# A target ionisation energy among films with (11-20) faces

An ionisation energy of 5.83 eV, within 0.03 eV, is sought among 11 films with (11-20) faces. Candidates are calculated one after another with LDA in VASP. Structure relaxation was done earlier, with r2SCAN. Earlier calculations provide the band gap of all candidates. They are collected in the table below.

| candidate | crystal structure | film | band gap (eV) |
|---|---|---|---|
| CaRu2O6(11-20) | P-31m | 10.4 Å | 0.233 |
| CdHgTeSe(11-20) | P3m1 | 9.1 Å | 0.928 |
| Hg2TeS(11-20) | R3m | 6.6 Å | 0.689 |
| InCdSbS(11-20) | R3m | 4.4 Å | 1.805 |
| Al4SbAsP2(11-20) | R3m | 4.1 Å | 1.917 |
| In3AsPN(11-20) | P3m1 | 7.9 Å | 0.584 |
| B2PN(11-20) | R3m | 7.2 Å | 0.177 |
| CdTe(11-20) | wurtzite | 6.9 Å | 1.686 |
| AlGa2Sb2As(11-20) | P3m1 | 8.5 Å | 0.745 |
| NaSbO3(11-20) | R-3 | 10.7 Å | 2.062 |
| SrZn2N2(11-20) | P-3m1 | 7.1 Å | 0.336 |

For films with (11-20) faces, earlier results link a larger band gap with a higher ionisation energy in most cases. The choice of the next candidate followed this rule. The first calculation, for CdTe(11-20), gives 5.69 eV. The result is too low. The next crystal, InCdSbS(11-20), has a larger band gap of 1.805 eV. It yields 5.55 eV. Contrary to the rule of thumb, InCdSbS(11-20) gives a result further from the target. The band gap does not account for everything. The search continues. To raise the result, we selected a crystal with a larger band gap: NaSbO3(11-20), at 2.062 eV. Its calculation yields 7.29 eV. A linear estimate from the last two results gives a band gap of about 1.846 eV. The closest remaining crystal is Al4SbAsP2(11-20), at 1.917 eV. Its result is 5.84 eV. This is the crystal that was looked for. No further crystals were checked.